The target is a band gap of 0.86 eV with a tolerance of 0.10 eV, among 10 crystals that contain lithium. Calculations use PBE in ABINIT, one candidate at a time. Known formation energies from earlier calculations, one per candidate:

```
candidate          formation energy (eV/atom)
LiV2HO6 (R3)                            -1.89
LiCuH2 (P4/mmm)                         -0.09
CsLi6BiO6 (R-3m)                        -1.64
Li2YScS4 (C2/m)                         -1.83
BaLiAs (P-6m2)                          -0.97
LiGaO2 (Pna2_1)                         -2.01
Li8SiGeO8 (Amm2)                        -2.17
Na3Li3Sb2 (P3m1)                        -0.48
LiCuH2 (P6_3/mmc)                       -0.02
Li2TaNbO6 (P4/m)                        -2.53
```

The choice follows a trend from earlier results for crystals that contain lithium: where the formation energy is higher, the band gap is mostly smaller. We begin with Li8SiGeO8. Its band gap comes out as 4.46 eV. Since the value exceeds the target, we pick LiCuH2 (P6_3/mmc), with a higher formation energy of -0.02 eV/atom. Its result is 0.00 eV. A linear estimate from the last two results places the target near a formation energy of -0.43 eV/atom. The closest candidate left is Na3Li3Sb2, at -0.48 eV/atom, which yields 0.90 eV. That matches the target of 0.86 eV, and the search among the crystals stops here.